Finding the number of layers that gives GaSe (P6_3/mmc) a chosen minimum direct gap

Here the task is to find the number of layers that brings the minimum direct gap of GaSe (P6_3/mmc) to 2.08 eV, with a tolerance of 0.05 eV. The runs are done with PBEsol+D3(BJ)+SOC in GPAW. These values rest on structures that had already been relaxed, using PBE+D3(BJ) rather than the present method. I can only run the calculation at 1, 2, 3 and 4 layers, so I will restrict the search to these settings.

I begin at 2 layers, which gives 1.48 eV.

The result lies below the target, and a second run is needed to find the direction. At 1 layer it comes out at 2.05 eV. This is near enough to 2.08 eV, and the search is finished.